Sought is the crystal among 12 crystals of space group Pmm2 with a shear modulus of 32 GPa, within 4 GPa. The shear modulus is calculated one candidate at a time with PET-OMAD-S in UPET. For each candidate, the volume per atom from previous calculations is shown in the table below.

```
candidate   volume per atom (Å³)
MgHf2Nb                     20.2
TiRuMo2CN                   11.7
HfNb2MoAs4                  17.2
GeSn6C5                     17.5
Nb2W2Si3Ge                  15.4
MgZn5Te6                    28.8
AlCu6Pb                     13.4
CuAg2Sn                     16.8
TaNb3Bi4                    22.4
AlGaIn2Sb4                  31.6
AlGa3SbAs3                  24.2
Pt2Ir2WMo3                  14.7
```

For crystals of space group Pmm2, earlier calculations indicate that the shear modulus is mostly lower where the volume per atom is larger. Candidates are selected with this in mind.

A shear modulus of 72 GPa is obtained for Nb2W2Si3Ge, the first candidate. The result is too high. TaNb3Bi4, whose volume per atom is larger at 22.4 Å³, follows and gives 42 GPa. A linear estimate from the last two results places the target near a volume per atom of 24.7 Å³. The closest remaining candidate, AlGa3SbAs3 at 24.2 Å³, yields 34 GPa. This matches 32 GPa within the tolerance, so the search is concluded with this crystal.